### Finding the pressure that gives NaSbF6 (Fm-3m) a chosen minimum direct gap

For NaSbF6 (Fm-3m), the question is which pressure gives a minimum direct gap of 8.79 eV within 0.03 eV. It is answered with PBE0@PBE calculations, run in GPAW. Structural relaxation had been done earlier, with r2SCAN. Runs are possible at 0, 2.5, 5 and 10 GPa, and not at any setting in between.

The first run, at 0 GPa, gives 8.51 eV. The search began at the edge of the available settings, where the result came out too low. This leaves one direction open, and the run with 2.5 GPa gives 8.64 eV. Drawing a straight line through the two latest points puts the target at roughly 5.4 GPa. At 5 GPa, the nearest available setting, the result is 8.77 eV. The target, 8.79 eV, is reached within the tolerance, so the search ends.